This search covers 11 crystals that contain platinum. The goal is a Debye temperature of 361.13 K within 8.00 K, and candidates are calculated one after another using PET-OMAD-S in UPET.

The mean atomic mass is already known for every candidate and is listed below.

```
candidate,structure,mean atomic mass (u)
TiPtSi2,Pmn2_1,74.8
Al3Pt,Pm-3n,69.0
Pd3PtSiGe3,Imm2,95.0
PdPtSi,half-Heusler,109.9
GaPt6Pb,P4/mmm,180.9
Ti3Pt,Pm-3n,84.7
PtSi,CsCl type,111.6
SrGa3Pt,I4mm,98.4
PtPb,NiAs type,201.1
Cu3Pt,Cu3Au type,96.4
Pt3Ir,Cu3Au type,194.4
```

Earlier results for crystals that contain platinum show that those with a higher mean atomic mass mostly have a lower Debye temperature. We use this to guide the choice of the next candidate. First up is Pd3PtSiGe3, with a calculated Debye temperature of 257.80 K. Since the value is too low, the next choice is Al3Pt, whose mean atomic mass of 69.0 u is lower. It yields 360.56 K. This crystal falls within the tolerance of the target, so the search ends with it.